At what biaxial strain in the (100) plane does the minimum direct gap of Si3Ge3N8 (Cc) reach 3.20 eV, within 0.01 eV? Calculations with PBE in the unnamed plane-wave code answer this. Runs are possible only at -1, 0, +1 and +2 %.

Start at +2 %. This gives 2.95 eV. The value from the first run is too low. That run used an extreme setting, so every remaining setting lies on one side. We try +1 % next and get 3.06 eV.

A straight line through the last two runs reaches the target near -0.3 %. The nearest available setting is 0 %, which gives 3.15 eV. A straight line through the last two results points to -0.6 %. The nearest setting we can use is -1 %. It gives 3.20 eV. This meets the target, 3.20 eV, within the tolerance. The search took four runs.

The runs, in the order they were carried out, are collected here.

| strain (%) | minimum direct gap (eV) |
|---|---|
| 2 | 2.95 |
| 1 | 3.06 |
| 0 | 3.15 |
| -1 | 3.20 |